# Finding the pressure at which ZrC (rock salt) reaches a target elastic constant C11

Using VASP 6.6.1 with PBEsol, we search for the pressure that gives ZrC (rock salt) an elastic constant C11 of 535.8 GPa, accepting any result within 7.0 GPa of this value. Only the settings 0, 4, 8, 12 and 16 GPa are admissible in the runs, which means that the search proceeds over these values alone.

A first calculation at 0 GPa gives a value of 499.3 GPa. With the first run placed at the outermost setting and its result below the target, every remaining candidate lies on one side. The next step is 8 GPa, and it gives 567.9 GPa.

From a straight line through the last two points, the target should lie at about 4.3 GPa. The closest setting that can be used is 4 GPa, which yields 534.1 GPa. That is close enough to the target, so the search stops at this point, having taken three runs.